**Searching crystals of three elements for a target longitudinal speed of sound**

Which of 12 crystals of three elements has a longitudinal speed of sound of 5.86 km/s, to within 0.10 km/s? Calculations with PET-MAD-S 1.6 in UPET 0.3.1, one candidate at a time, answer this. For every candidate, the mean atomic mass is known in advance and is listed below.

| candidate | mean atomic mass (u) |
|---|---|
| SrCaBi (Imm2) | 112.2 |
| AlInS3 (R3c) | 47.6 |
| Zr5HfN8 (R-3m) | 53.3 |
| Mg6SeS5 (P31m) | 32.1 |
| Mg3Te2Se (Imm2) | 67.8 |
| Zr5NbN6 (C2/m) | 52.8 |
| Ta2NbRu3 (P4/mmm) | 126.3 |
| WSiGe (I4mm) | 94.9 |
| Ti3Nb2Al11 (P4mm) | 39.1 |
| Si4GeC (P3m1) | 32.8 |
| ScVN2 (R-3m) | 31.0 |
| Ta3MoC4 (Pmmm) | 85.9 |

For crystals of three elements, previous results suggest that the longitudinal speed of sound is usually lower when the mean atomic mass is higher. This steers the search.

The first candidate is AlInS3, and its longitudinal speed of sound comes out as 5.97 km/s. Too high, then, so we look for a higher mean atomic mass and pick Zr5HfN8 (53.3 u). The result is 7.30 km/s. Contrary to the rule of thumb, Zr5HfN8 takes us further from the target. The mean atomic mass evidently does not decide everything, and we carry on. Since the value is too high, a crystal with a higher mean atomic mass comes next. That is Ta3MoC4, at 85.9 u, and it yields 5.87 km/s. This is the crystal we were looking for, so the search ends here.